# The formation energy of crystals that contain bromine and the search for a target value

The task here is to find, among 9 crystals that contain bromine, a crystal whose formation energy is −0.97 eV/atom within 0.02 eV/atom. Each candidate is calculated in turn with rVV10 in the unnamed code.

As a starting point, earlier calculations supply the volume per atom of each candidate, summarised below.

```
candidate         structure  volume per atom (Å³)
ZnIn2P2Br2              R3m                 28.55
CuH12C4Br2N20          P4nc                 10.78
CdGe2Br6              P-3m1                 29.84
Au5HBr4              I4/mmm                 27.46
GaNiS2Br2              Pmm2                 22.04
MoPBr                 P-6m2                 19.70
CoSBr                  Pmmn                 20.02
SnAs2H22C16Br6F2        P-1                 13.53
ZrPtSb2Br2               Pm                 27.21
```

We know from earlier results that, within crystals that contain bromine, a larger volume per atom usually comes with a lower formation energy, and we let this guide the choice. Our first calculation is for ZnIn2P2Br2, and the result is −0.36 eV/atom. Since the value is too high, we choose CdGe2Br6, which has a larger volume per atom of 29.84 Å³. The calculation yields −0.96 eV/atom. This value lies within the tolerance of the target, so this crystal is the one we were looking for.